Picking a crystal from films that contain tellurium by its minimum direct gap

Using LDA in Quantum ESPRESSO, we calculate the minimum direct gap of 10 films that contain tellurium one by one until a value of 1.393 eV, within 0.050 eV, turns up.

We start from the mean nearest-neighbour distance of each candidate, known from earlier calculations:

```
candidate         crystal structure    film  mean nearest-neighbour distance (Å)
Y2Ni2SiTe(11-20)                R3m   8.6 Å                               2.4589
Cd2TeSe(11-20)                 P3m1  11.0 Å                               2.6199
ZnHgTeSe(11-20)                 R3m   6.4 Å                               2.5027
ZnCd2Te2S(010)                 Imm2   4.3 Å                               2.5026
CdTe(110)               zinc blende   9.1 Å                               2.7408
Cs2TeCl6(111)                 Fm-3m  11.6 Å                               2.7521
Zn3Hg2Te4Se(010)               Imm2   8.7 Å                               2.5759
Pb2TeSe(11-20)                 R-3m   4.4 Å                               2.8410
Hg3TeS2(11-20)                 P3m1   8.5 Å                               2.5118
Cd5Te4S(11-20)                  R3m   4.5 Å                               2.6303
```

Earlier results for films that contain tellurium point to a trend. A larger mean nearest-neighbour distance mostly comes with a larger minimum direct gap, so we pick candidates accordingly. For ZnCd2Te2S(010), the first crystal calculated, the minimum direct gap is 1.187 eV. Because the result is too low, Zn3Hg2Te4Se(010) is calculated next. Its mean nearest-neighbour distance of 2.5759 Å is larger, and it yields 0.783 eV. The result for Zn3Hg2Te4Se(010) moved away from the target, against the rule of thumb, so the mean nearest-neighbour distance is not all that counts. The search goes on. Because the result is too low, CdTe(110) is calculated next. Its mean nearest-neighbour distance of 2.7408 Å is larger, and it yields 1.361 eV. CdTe(110) meets the target with 1.361 eV, after three runs.